**Tuning the volume per atom of Ba2CeZrO6 (P4/mmm) by strain along [110] under uniaxial stress**

The volume per atom of Ba2CeZrO6 (P4/mmm) is to be brought to 16.55 Å³, within 0.02 Å³, by choosing the strain along [110] under uniaxial stress. The calculations use SevenNet 0.13.0 with SevenNet-0. Calculations can be done at -1.2, 0, +1.2 and +2.4 % and at no other setting.

The search begins at 0 %, with a result of 16.64 Å³.

It is known that stretching a crystal usually gives it more volume. With the current value too high, the search continues at -1.2 %, which yields 16.54 Å³.

This agrees with 16.55 Å³ to within the tolerance, and the search is complete.